Finding the share of Na replaced by K that gives a target transverse speed of sound for NaCl (rock salt)

The aim is the share of Na replaced by K at which NaCl (rock salt) has a transverse speed of sound of 2.62 km/s (tolerance 0.02 km/s). Runs were done with PBEsol in Quantum ESPRESSO. The setting can only take the values 0, 25, 50, 75 and 100 %.

At 75 % the result is 2.30 km/s. Too low. With a single point the direction is unknown, so a second run at 50 %: 2.38 km/s. The change was in the right direction but too small. A run at 0 % gives 2.63 km/s. That is close enough to 2.62 km/s to be within the tolerance, so no further runs are needed.